We determine the biaxial strain in the (0001) plane at which Al3InO6 (R3) has a band gap of 3.75 eV. The tolerance is 0.03 eV. Calculations use PBEsol as implemented in VASP 6.6.1. Calculations are available only at -2, -1, 0, +1 and +2 %.

We begin with +1 %, which gives 3.50 eV. The first value is too low. To learn which way to move, we run at 0 %. This gives 3.63 eV. A linear estimate places the target near -0.9 %. The closest available setting is -1 %. The run gives 3.76 eV. This agrees with the target within the tolerance, and the search ends.